Let's find, for TiB2 (P6/mmm), the share of Ti replaced by V at which the Debye temperature is 1197.24 K, allowing 3.00 K either way. The calculations are done with PBEsol in Quantum ESPRESSO. Our options for the calculation are 0, 33.3, 66.7 and 100 %. Any answer has to be one of these.

The first run, at 66.7 %, gives 1187.54 K.

This falls short of the target. One result alone doesn't tell us which way to go, so a second run at 100 % follows and gives 1168.04 K.

We stepped away from the target there. On the other side, at 33.3 %, the result is 1196.65 K.

Close enough to 1197.24 K, and the search ends after three runs.

Below is every run from the steps above, kept in the order they happened.

| share replaced (%) | elastic Debye temperature (K) |
|---|---|
| 66.7 | 1187.54 |
| 100 | 1168.04 |
| 33.3 | 1196.65 |